### Searching among crystals of three elements for a given transverse speed of sound

Calculations with PET-MAD-S 1.6, carried out in UPET for one candidate after another, are used to find which of 9 crystals of three elements has a transverse speed of sound of 2.87 km/s within 0.04 km/s.

The table below lists the mean atomic mass of each candidate, which is already known.

| candidate | mean atomic mass (u) |
|---|---|
| Ge2TeSe (P4/mmm) | 88.0 |
| BaAlSn (P-6m2) | 94.3 |
| Zn5Te4Se (R3m) | 91.6 |
| HfWO4 (P2_1/c) | 71.1 |
| LiIn2Ru (Heusler) | 84.4 |
| Ta3WC2 (P3m1) | 125.1 |
| Hg4Te3Se (P-4m2) | 158.0 |
| Mg8SiGe3 (Pm-3m) | 36.7 |
| BaSbH (R3m) | 86.7 |

Among crystals of three elements, a higher mean atomic mass has mostly gone together with a lower transverse speed of sound in earlier results, and the search makes use of this. The first candidate is Mg8SiGe3, whose transverse speed of sound comes out at 4.05 km/s. This is too high, so a crystal with a higher mean atomic mass comes next: BaSbH, with 86.7 u. It gives 1.80 km/s. The linear estimate from the last two results is a mean atomic mass of about 62.9 u. Closest to this among those left is HfWO4 at 71.1 u, giving 2.89 km/s. With this result inside the tolerance, the search among the crystals stops here.